We search among 8 crystals that contain gallium for one with an effective electron mass of 0.18 mₑ within 0.01 mₑ, computing one candidate at a time with PBE in VASP. A relaxation with LDA precedes these calculations and fixes the structures. Before the search starts, we list the minimum direct gap of each candidate from earlier calculations.

| candidate | structure | minimum direct gap (eV) |
|---|---|---|
| Sc3GaO6 | R3 | 4.56 |
| Ga2BP3 | Cc | 1.49 |
| BeGaAgS3 | P-1 | 2.15 |
| ScGaInN3 | C2/m | 1.88 |
| Al4GaInN6 | P3m1 | 1.56 |
| Ga2AsP | P3m1 | 0.77 |
| Ba2GaInO4F2 | I4/mmm | 1.58 |
| AlGaSbAs | P3m1 | 0.41 |

The choice follows a trend seen in earlier results for crystals that contain gallium. Those with a larger minimum direct gap mostly also have a larger effective electron mass.

1. The search opens with Ga2BP3. Its effective electron mass is 0.29 mₑ.
2. The result lies above the target. We move to a smaller minimum direct gap and choose Ga2AsP (0.77 eV), which yields 0.18 mₑ.

That is within the tolerance, so the search has found its crystal.